**Screening crystals that contain scandium for a target effective electron mass**

Which of 13 crystals that contain scandium has an effective electron mass of 0.18 mₑ, within 0.01 mₑ, is determined by calculating the effective electron mass of one candidate at a time with WC in GPAW 26.7.0. Before these calculations, all structures were relaxed with PBEsol. The table below lists the band gap of each candidate, taken from earlier calculations.

| candidate | structure | band gap (eV) |
|---|---|---|
| Sc2TaNbO8 | Immm | 2.24 |
| ScGaO3 | P6_3/mmc | 2.07 |
| ScInO3 | C2/m | 2.88 |
| ScGaIn2O6 | R3 | 2.37 |
| ScAlGa2O6 | R3 | 3.62 |
| ScInN2 | P-3m1 | 0.65 |
| ScAlIn2O6 | R3 | 2.51 |
| Sc2GaIn3N6 | Cm | 1.09 |
| ScAlGa2O6 | R-3 | 3.76 |
| ScGaN2 | P3m1 | 2.18 |
| ScInO3 | R3c | 2.83 |
| ScInO3 | P6_3/mmc | 2.33 |
| ScZnAlSnN4 | Pm | 0.78 |

For crystals that contain scandium, earlier results indicate that the effective electron mass is mostly larger where the band gap is larger. This trend is used to select the next candidate.

1. The first calculation, for ScInO3 (C2/m), gives 0.41 mₑ.
2. With the value too high, the next choice is ScGaO3, whose band gap of 2.07 eV is smaller. The calculation gives 0.27 mₑ.
3. The result is too high. The next candidate therefore has a smaller band gap: Sc2GaIn3N6, at 1.09 eV, which gives 0.18 mₑ.

This meets the target within the tolerance, and the crystal sought is thus identified.